# KIn9CoNi (P-6m2): search over biaxial strain in the (10-10) plane for a target density

I am searching for the biaxial strain in the (10-10) plane that brings the density of KIn9CoNi (P-6m2) to 6.81 g/cm³, within 0.02 g/cm³. Each run is a PET-MAD-S 1.6 calculation in UPET 0.3.1. For this, I am restricted to runs at -2.4, -1.2, 0, +1.2 and +2.4 %.

The first run, at 0 %, gives 7.01 g/cm³.

So far the result is too high. I know that stretching a crystal usually lowers its density, so the next setting to try was +1.2 %. It gave 6.92 g/cm³.

A straight line through the last two runs reaches the target at about +2.7 %. The nearest setting available is +2.4 %, which gives 6.82 g/cm³.

Close enough to 6.81 g/cm³. Search done.